We look for the biaxial strain in the (11-20) plane at which VGa3O7 (R3m) has a mean nearest-neighbour distance of 1.794 Å. A difference of 0.001 Å is allowed. The runs use r2SCAN+rVV10 in the unnamed code. The available settings are -1, 0, +1 and +2 %. Runs at any other setting are not possible.

Our first calculation is at +2 %. It yields 1.802 Å. With the value too high, and knowing that stretching a crystal usually moves its atoms apart, we choose 0 %. This run gives 1.791 Å.

We draw a straight line through the last two results. It meets the target near +0.5 %. We run at +1 %, the closest setting, and get 1.796 Å. There is no setting between 0 % and +1 %. The target, 1.794 Å, falls between their results, but neither is close enough. The best we can do is +1 %, which gives 1.796 Å. If the value changed linearly between the two, it would reach the target at about +0.6 %.